Setting the lattice parameter a of SnSe2 (CdI2 type) by share of Sn replaced by V

At what share of Sn replaced by V does the lattice parameter a of SnSe2 (CdI2 type) reach 3.8051 Å, within 0.0080 Å? We answer this with r2SCAN+D3(BJ) calculations in VASP. Calculations can only be run at the following settings: 0, 25, 75 and 100 %.

A first calculation at 100 % yields 3.4038 Å.

The opening run used the end setting and fell short. Only one side of the range is left to try, so the next run uses 25 %, giving 3.8047 Å.

That is within the tolerance of the target, so the search stops here.